Which of 10 crystals that contain titanium has a maximum zone-centre phonon frequency without LO shift of 606.9 cm⁻¹, within 20.0 cm⁻¹? The maximum zone-centre phonon frequency without LO shift is calculated for one candidate at a time with PBEsol in VASP. The table below lists the volume per atom of the candidates, as obtained in earlier calculations.

```
candidate,volume per atom (Å³)
HfTi4N5 (Immm),9.8
Mg2ZrTiO6 (I4/m),11.3
Ba2TiSnO6 (Amm2),13.6
TiZn (CsCl type),14.9
NaTi2PC (P4mm),18.7
TiNi2Cu (Heusler),11.8
TiSnS4 (Imma),21.2
TiSiO4 (P-42_1m),9.1
NaTiS2 (R-3m),17.5
TiGe2SnO6 (P4mm),12.8
```

Earlier results for crystals that contain titanium show that those with a larger volume per atom mostly have a lower maximum zone-centre phonon frequency without LO shift. This tendency guides the choice among the candidates.

Starting with TiNi2Cu, we obtain a maximum zone-centre phonon frequency without LO shift of 265.5 cm⁻¹. The value falls short of the target, so we turn to a smaller volume per atom and calculate TiSiO4 (9.1 Å³), which yields 857.9 cm⁻¹. A linear estimate from the last two results places the target near a volume per atom of 10.2 Å³. The closest remaining candidate is HfTi4N5 (9.8 Å³), which yields 616.2 cm⁻¹. The result for HfTi4N5, 616.2 cm⁻¹, is within the tolerance, which completes the search after three runs.